The question addressed is which of 10 crystals of space group C2 reaches a formation energy of -0.87 eV/atom, within 0.08 eV/atom. The formation energy is obtained candidate by candidate from MACE-MPA-0+D3(BJ) calculations in MACE.

Earlier calculations provide the mean nearest-neighbour distance for every candidate, as given in the following table.

| candidate | mean nearest-neighbour distance (Å) |
|---|---|
| AuSbP2Se6 | 2.3091 |
| Rb2Ag2SiGeO6 | 1.9589 |
| GeCO4 | 1.4689 |
| Al2Ag2SeS3 | 2.3478 |
| Ca3Mg3N4 | 2.1591 |
| LuScSi2O7 | 1.7282 |
| CdGe2SnO7 | 1.8271 |
| CuSbP2Se6 | 2.3097 |
| KCuH2O2 | 1.3998 |
| Si2GePbO8 | 1.6843 |

The choice of candidates is guided by earlier results for crystals of space group C2, in which a larger mean nearest-neighbour distance mostly accompanies a higher formation energy. The first candidate is CdGe2SnO7, with a calculated formation energy of -1.78 eV/atom. The value is below the target. A larger mean nearest-neighbour distance is therefore sought, and Ca3Mg3N4 (2.1591 Å) is calculated next, giving -0.85 eV/atom. This result matches the target within the tolerance, so the crystal is the one being looked for. The search required two runs.